Which biaxial strain in the (0001) plane brings LuYO3 (P3m1) to the target density?

We want the biaxial strain in the (0001) plane that brings the density of LuYO3 (P3m1) to 7.59 g/cm³, allowing 0.01 g/cm³ either way. Calculations with PBE in VASP 6.6.1 settle this. We can only run the calculation at 0, +1.2, +2.4 and +3.6 %.

The first run, at 0 %, gives 7.83 g/cm³. With the value too high at this point, the physics helps: stretching a crystal usually lowers its density. Following that, the next setting is +1.2 %, which gave 7.75 g/cm³. A straight line through the last two runs reaches the target at about +3.6 %. The nearest available setting is +3.6 %, which gives 7.59 g/cm³. That is inside the tolerance for a target of 7.59 g/cm³, so we stop after three runs.